Setting the mean nearest-neighbour distance of Zn (hcp) by variation of share of Zn replaced by Ag

The question is at which share of Zn replaced by Ag the mean nearest-neighbour distance of Zn (hcp) reaches 2.69 Å, within 0.01 Å. Calculations with PBEsol in VASP are used to answer it. It should be recorded that runs were possible at 12.5, 62.5, 75 and 100 % and at no other settings.

At 62.5 %, the result was 2.77 Å. As the value is too high and the direction is not yet known, a second point was calculated at 12.5 %. The result was 2.70 Å. This result falls within the accepted tolerance around the target of 2.69 Å. No further setting was tested.